The task was to find the strain along [0001] under uniaxial stress that brought the mean nearest-neighbour distance of ZrHf2BC2 (P3m1) to 2.3310 Å, within 0.0005 Å. Calculations were done with PET-OMAD-S in UPET. The search was limited to the settings for which runs were possible, namely -1, 0, +1 and +2 %.

We started at 0 %, which gave 2.3236 Å.
Because stretching a crystal usually moves its atoms apart, and the value so far was too low, we moved to +2 %. It gave 2.3308 Å.
This met the target of 2.3310 Å within the tolerance after two runs in total.